On the pressure required for a given minimum direct gap of ScGaCu2O4 (P-3m1)

For ScGaCu2O4 (P-3m1), the pressure is sought at which the minimum direct gap comes to 1.87 eV, within 0.02 eV. Each run is a calculation with PBE in CP2K 2026.2. Prior to these calculations, all structures were relaxed with PBEsol. The set of settings at which calculations were possible is limited to 0, 3, 6 and 12 GPa.

The first calculation, at 0 GPa, gives 1.63 eV. A value that is too low at an extreme setting leaves only one direction open. Accordingly, 6 GPa was examined next, and it gave 1.86 eV. This value meets the target of 1.87 eV within the tolerance, so no further runs are required.